Calculations in GPAW with rSCAN give the band gap of one candidate at a time. The search covers 11 crystals that contain oxygen. The target is 1.045 eV, within 0.200 eV. Below is the formation energy of each candidate, taken from earlier calculations.

```
candidate	structure	formation energy (eV/atom)
HfSeO	half-Heusler	-1.63
AlInCu2O4	P-3m1	-1.69
Li6AsClO5	F-43m	-2.01
HfO2	fluorite	-3.75
ZnO	rock salt	-1.52
BaTiO3	cubic perovskite	-3.37
Sc6In2O	Fm-3m	-1.06
AgPO3	R3m	-1.33
Sc6Ga2O	Fm-3m	-1.06
AlGaCu2O4	P-3m1	-1.88
SnO2	fluorite	-1.62
```

We can use a trend here. Earlier results for crystals that contain oxygen show that the band gap is mostly smaller where the formation energy is higher. This points to the next candidate.

The first candidate is Sc6Ga2O. Its band gap comes out at 0.000 eV.

Too low. We move to a lower formation energy and pick AlInCu2O4 (-1.69 eV/atom). The result is 1.073 eV.

It meets the tolerance. This crystal is the answer, found after two runs.